Using PET-OMat-S in UPET 0.3.1, runs on SiO2 (P3_221) are made at several values of pressure until the basal-plane lattice thermal conductivity at 300 K comes to 4.40 W/(m K), within 0.30 W/(m K). No settings other than 0, 4, 8 and 12 GPa could be computed in this series.

The series began at 8 GPa, with a result of 8.82 W/(m K).

As the value is too high and the direction is not yet known, a second point was calculated at 4 GPa. The result was 7.02 W/(m K).

A linear estimate from the last two results places the target near −1.8 GPa. The run at 0 GPa, the closest setting available, gave 4.51 W/(m K).

This result falls within the accepted tolerance around the target of 4.40 W/(m K). No further setting was tested.